The task is to find, among 16 crystals of four elements, a crystal with a band gap of 1.15 eV, within 0.20 eV. The band gap is computed for one candidate after another, using HSE06 in VASP. The geometries used here come from an earlier relaxation with LDA.

The following table lists the mean atomic mass of each candidate, which is known beforehand.

```
candidate    structure  mean atomic mass (u)
Ba2HfPbO6       P4/mmm                    76
Sr2HfTiO6         I4/m                    50
Ba2Si2SnO8        P4bm                    44
Cs2In2Br3F3        R3m                    79
MgZnCdTe3         Imm2                    97
Sc2AlGaO6           R3                    28
ZnCdHgSe3         Imm2                   103
LaYTa2O8            P2                    60
Ba2TiSi2O8        P4bm                    39
Ti2Pt2SiGe       P-4m2                    98
ZrTi2Pb3O9        Cmmm                    64
Au2HgSiTe4       I-42m                   142
Zn2Cd2TeSe3        R3m                    90
SiGeSn2O8         Immm                    39
BaCaHf2O6        I-42m                    63
YScTa2O8            C2                    52
```

Earlier results for crystals of four elements show a trend. Those with a higher mean atomic mass mostly have a smaller band gap. We use this to guide the choice.

The first candidate is Cs2In2Br3F3. Its band gap comes out as 3.27 eV. That value is too high. A higher mean atomic mass should help, so we try ZnCdHgSe3 (103 u). The result is 1.18 eV. The value matches the target within the tolerance. This crystal is the one sought, found after two runs.